Calculations with PBEsol+U in SIESTA are used to find, among 13 crystals of space group Cmmm, one whose band gap is 2.138 eV within 0.060 eV. Candidates are taken one at a time. Previous calculations give the mean nearest-neighbour distance for each of the candidates. These values are set out in the table that follows.

```
candidate     mean nearest-neighbour distance (Å)
HfSiO4                                     1.8517
HfTi2Pb3O9                                 2.1179
TiGeO4                                     1.9321
Ba3Ti2SnO9                                 2.1578
Ba2SrHf2TiO9                               2.1733
Ba2SrHf3O9                                 2.2329
Ti2SnPb3O9                                 2.1184
SiGeO4                                     1.8154
Ba2SrTi3O9                                 2.1448
Ba2SrHfTi2O9                               2.1526
NaCoF4                                     1.9564
ZrTi2Pb3O9                                 2.1160
GeSnO4                                     1.9483
```

In earlier results for crystals of space group Cmmm, a larger band gap was mostly found where the mean nearest-neighbour distance was larger. This relation, limited to crystals of space group Cmmm, is used to select candidates.

For Ba2SrHfTi2O9, the first candidate, the band gap comes out at 2.385 eV. The result is above the target, which points to a crystal with a smaller mean nearest-neighbour distance. ZrTi2Pb3O9, whose mean nearest-neighbour distance is 2.1160 Å, gives 2.359 eV. Too high, so the search moves to a smaller mean nearest-neighbour distance. NaCoF4, at 1.9564 Å, yields 2.160 eV. This crystal matches the target within the tolerance and is the one sought.